Among 12 crystals that contain aluminium, one with a longitudinal speed of sound of 4.065 km/s (tolerance 0.200 km/s) is sought. Candidates are calculated one after the other with PET-MAD-S 1.6 in UPET.

The table below gives the mean nearest-neighbour distance of the candidates, as obtained in earlier calculations.

| candidate | structure | mean nearest-neighbour distance (Å) |
|---|---|---|
| Ga3AlAs4 | P-4m2 | 2.4553 |
| AlWS4 | C2/m | 2.3125 |
| AlIn2SbP2 | I-4m2 | 2.5331 |
| AlGa2InSb4 | R3m | 2.6805 |
| AlGa2SbN2 | Cm | 2.0747 |
| Al2CS | R3m | 2.0334 |
| YScAl4N6 | Pm | 1.9811 |
| Al2GaSb2P | Imm2 | 2.4796 |
| LaAl3Pd | I4mm | 2.6339 |
| TiNb2AlC2 | P6_3/mmc | 2.2798 |
| NaAlGa3 | P6/mmm | 2.7817 |
| ScAl3Ga4P8 | Fmm2 | 2.3829 |

Since earlier results for crystals that contain aluminium show that a larger mean nearest-neighbour distance mostly goes with a lower longitudinal speed of sound, the mean nearest-neighbour distance serves as a guide in this search. We start with ScAl3Ga4P8, which gives 6.240 km/s. Since the value is too high, the next candidate is NaAlGa3, with a larger mean nearest-neighbour distance of 2.7817 Å. Its result is 3.711 km/s. A straight line through the last two results places the target at a mean nearest-neighbour distance of about 2.7259 Å. The closest remaining candidate is AlGa2InSb4 (2.6805 Å), which gives 3.929 km/s. This crystal is the one sought, and the search ends with three runs in total.